The task is to locate the biaxial strain in the (111) plane for which the band gap of BaSrTi2O6 (Fm-3m) equals 1.67 eV, with a tolerance of 0.01 eV. All runs use PBE in VASP 6.6.1. Because the runs were restricted to 0, +1, +2 and +3 %, intermediate settings are not considered here.

Starting at 0 %, the calculation returns 1.75 eV. Because the opening run at the extreme end of the range already produced a value above the target, the search could move in one direction only. At +1 % the result was 1.67 eV. The result is close enough to the target value of 1.67 eV, so the search ends after two runs.